The target is an in-plane stress of 1.267 GPa for HfGeO4 (Pmn2_1), to within 0.200 GPa. The setting varied is biaxial strain in the (001) plane, and each run uses PBEsol in VASP. Runs exist for -1.6, -0.8, +0.8 and +1.6 % only.

The first run, at +0.8 %, gives 0.865 GPa. Given that more stretching needs more tensile stress, and that the present result is too low, the search continues with +1.6 %. The value there is 1.705 GPa. The target of 1.267 GPa lies between the results for the neighbouring settings +0.8 % and +1.6 %, but neither result is within the tolerance. The closest is +0.8 %, with 0.865 GPa. A straight line between the two results reaches the target at about +1.18 %.